### SiO2 (Ima2): the biaxial strain in the (001) plane needed for a target band gap

At which biaxial strain in the (001) plane does the band gap of SiO2 (Ima2) reach 5.694 eV, within 0.004 eV? PBEsol calculations in Quantum ESPRESSO answer this. Calculations are available only at -1, 0, +1 and +2 %.

A first calculation at 0 % returns 5.715 eV. The value lies above the target. With one point the direction is unknown, so a second run follows at +2 %, giving 5.638 eV. A straight line through the two latest results meets the target near +0.5 %, so the next run uses +1 % and gives 5.696 eV. The result lies close enough to 5.694 eV, within the tolerance, and the search is complete.

The runs, in the order performed, are as follows.

```
strain (%),band gap (eV)
0,5.715
2,5.638
1,5.696
```